For Cd2PbTe2Se (Imm2), the pressure is varied until the lattice parameter c comes within 0.020 Å of 19.639 Å. All runs use PBEsol in VASP 6.6.1. The choice of setting is limited to 0, 2, 4 and 6 GPa.

The first calculation is done at 0 GPa. It gives 20.102 Å. So far the result is too high. Since pressure usually shortens the lattice parameters, the search moves to 2 GPa. The value there is 19.893 Å. The next setting comes from a straight line through the last two runs, which gives about 4.4 GPa. The nearest available choice is 4 GPa. The run there gives 19.752 Å. By a straight line through the last two results, the target lies at about 5.6 GPa. 6 GPa is the nearest setting that can be used. It gives 19.645 Å. The search ends here, after four runs. The result is within the tolerance.